For KAlRu2O6 (Imm2), we vary the biaxial strain in the (001) plane until the in-plane stress matches 1.614 GPa to within 0.300 GPa, calculated with r2SCAN in VASP. Calculations are available only at -1, -0.5, +0.5 and +1 %.

The first run, at -0.5 %, gives -1.466 GPa. The value obtained so far is too low. It is known that more stretching needs more tensile stress, so the search moves to +1 % and obtains 2.863 GPa. Linear estimation from the two latest runs gives about +0.57 %. The nearest available setting is +0.5 %, which returns 1.436 GPa. The search is complete after three runs, since this value matches the target within the tolerance.